The lattice parameter a of MoSi2 (I4/mmm) was calculated with UPET at the PET-OMAD-S level for several values of the pressure, until a value of 3.1631 Å was reached within 0.0020 Å. Runs can be performed only at the settings 0, 2.5, 5 and 7.5 GPa, and no intermediate values are accessible.

A value of 3.1899 Å resulted from the initial run at 0 GPa. The value obtained so far was too high. Since pressure usually shortens the lattice parameters, the search moved to 2.5 GPa, which gave 3.1759 Å.

A linear estimate based on the last two results places the target near 4.8 GPa. The closest available setting is 5 GPa, at which 3.1627 Å was obtained. The deviation from the target of 3.1631 Å is smaller than the tolerance, and the search was stopped at this point.